At which thickness of a film with (001) faces does the mean nearest-neighbour distance of ScN (rock salt) come to 2.1982 Å, within 0.0010 Å? Runs with PBEsol in Quantum ESPRESSO were made to find out. The set of settings was fixed in advance at 6.7, 11.2, 15.7 and 20.1 Å, so runs could be made at these values only.

At 6.7 Å, the first run gave 2.1790 Å. With the first run already at the end of the available settings and its result too low, only one side was left to search. The run at 15.7 Å followed and gave 2.1980 Å. This was close enough to 2.1982 Å, and the search was closed after two runs.